**A search among crystals that contain zinc for a chosen minimum direct gap**

We search 13 crystals that contain zinc for a crystal whose minimum direct gap is 1.88 eV to within 0.07 eV. Each candidate is calculated separately with PBE, using GPAW 26.7.0. The following table collects the mean nearest-neighbour distance of the candidates, as obtained in earlier calculations.

| candidate | structure | mean nearest-neighbour distance (Å) |
|---|---|---|
| ZnIn4CdO8 | F-43m | 2.15 |
| Zn2CdTeSe2 | P3m1 | 2.56 |
| ZnSe2 | Pa-3 | 2.49 |
| CaMgZnO3 | P3m1 | 2.03 |
| Zn4S3O | P-43m | 2.17 |
| Zn2As2O7 | C2/m | 1.78 |
| Cs2ZrZn3F12 | R-3m | 2.13 |
| ZnSe | zinc blende | 2.48 |
| ZnPbS2 | R-3m | 2.70 |
| Zn2Pb2Se3S | Pm | 2.62 |
| Zn6TeSe2S3 | P3m1 | 2.41 |
| TiZnTl2S4 | C2/m | 2.59 |
| Sr2ZnMoO6 | Fm-3m | 2.12 |

Among crystals that contain zinc, a larger mean nearest-neighbour distance has mostly gone with a smaller minimum direct gap in earlier results. This guides which candidate to try next. Zn2Pb2Se3S is the first candidate. Its result is 0.60 eV. This is too low, so we move to a crystal with a smaller mean nearest-neighbour distance: ZnIn4CdO8, with 2.15 Å. It gives 1.05 eV. Since the result is below the target, the next candidate should have a smaller mean nearest-neighbour distance. We choose CaMgZnO3 (2.03 Å), which gives 1.83 eV. This crystal therefore meets the target of 1.88 eV, and the search is complete.